The question is this. At which share of Te replaced by Se does the volume per atom of ZnBeTe2 (R3m) reach 25.800 Å³, within 0.300 Å³? Calculations with r2SCAN in the unnamed plane-wave code will answer it. Runs are possible at 0, 33.3, 50, 83.3 and 100 %, and at no other setting.

The search starts at 100 %, which gives 19.953 Å³. The value from the first run is too low. That run used the outermost setting, so nothing lies further in that direction. We therefore turn to 50 %, and obtain 22.722 Å³. The value approached the target without reaching it. We therefore go on to 0 %, which yields 25.595 Å³. This is within the tolerance. No further run is needed.